Aim: find which of 8 crystals of space group Pm that contain tin has a mean nearest-neighbour distance of 2.489 Å, within 0.030 Å. The mean nearest-neighbour distance is calculated with LDA in VASP, one candidate at a time. The table gives the known mean atomic mass of each candidate.

```
candidate    mean atomic mass (u)
MgCdSn2O4                      55
Co5AgSn2                       80
Pd4Ge2SnPb                    112
SiSnTe2S2                      78
ZnSnN2                         53
Si5SnN8                        27
SnH5CI2BrN2                    41
CuAg5Sn2                      105
```

Earlier results for crystals of space group Pm that contain tin show a trend. Those with a higher mean atomic mass mostly have a larger mean nearest-neighbour distance. This guides the choice of candidates.

The first candidate, MgCdSn2O4, gives 2.057 Å.

The last result is too low, so the search moves to a higher mean atomic mass. Co5AgSn2 (80 u) gives 2.507 Å.

The result is within the tolerance. This crystal is the answer. The search took two runs.